**Picking a crystal from crystals that contain tungsten to match a set mean nearest-neighbour distance**

Problem: which of 11 crystals that contain tungsten has a mean nearest-neighbour distance of 1.81 Å, within 0.04 Å? I calculate the mean nearest-neighbour distance with PET-MAD-S 1.6 in UPET, one candidate at a time. Known in advance is the mean atomic mass of each candidate, as follows.

| candidate | mean atomic mass (u) |
|---|---|
| V2WGe6 (C222) | 80 |
| W2MoN3 (P3m1) | 84 |
| WMoO6 (P4/nmm) | 47 |
| TaW (R-3m) | 182 |
| Ta2VW3C6 (Cm) | 86 |
| TaW (Fd-3m) | 182 |
| TaW2MoSi8 (P2/m) | 72 |
| W3Mo2Si10 (C2/m) | 68 |
| WO3 (P4/ncc) | 58 |
| NbW3 (Cmmm) | 161 |
| TiW (Pmmn) | 116 |

Among crystals that contain tungsten, a higher mean atomic mass has mostly gone with a larger mean nearest-neighbour distance in earlier results, and this guides my choice. For W3Mo2Si10, my first candidate, I obtain 2.58 Å. Too high. I move to a lower mean atomic mass and choose WMoO6 (47 u), which gives 1.80 Å. With this I have found the crystal for the target of 1.81 Å after two runs.